This memo tracks a search: for Al2SbAs (P-4m2), what strain along [001] under uniaxial stress brings the volume per atom to 26.908 Å³ within 0.020 Å³? Each run uses PBEsol in CP2K 2026.2. The settings available for runs are -2.4, -1.2, 0, +1.2 and +2.4 %, and only those.

We start at -1.2 % and get 26.563 Å³. So far the result is too low. We know that stretching a crystal usually gives it more volume, so that points to 0 % as the next setting. It gives 26.673 Å³. A linear estimate from the last two points puts the target near +2.6 %, so we run the closest setting, +2.4 %, and get 26.903 Å³. That is inside the tolerance, so the search stops here after three runs.